### How the lattice parameter a of MgF2 (rutile) depends on pressure: status of the search

The aim of this search is the pressure that brings the lattice parameter a of MgF2 (rutile) to 4.624 Å within 0.005 Å. All runs use PET-OMat-S in UPET 0.3.1. My runs are restricted to 0, 2, 4 and 6 GPa.

My first calculation was at 0 GPa. The result is 4.692 Å. The value so far was too high. Since pressure usually shortens the lattice parameters, I moved to 4 GPa, on the side this points to, and obtained 4.625 Å. This result lies within the tolerance, and I ended the search at this point.